Problem: at which biaxial strain in the (11-20) plane does the mean nearest-neighbour distance of CdPbSeS (R3m) reach 2.8024 Å, within 0.0006 Å? I answer this with PET-OMAD-S calculations in UPET. For the calculations, I am limited to 0, +1, +2 and +3 %.

I start at 0 %, which gives 2.8123 Å.

Starting from the extreme setting gave a value that is too high, so I move inward to +2 %. The result is 2.8026 Å.

This is within the tolerance, so the search ends here after two runs.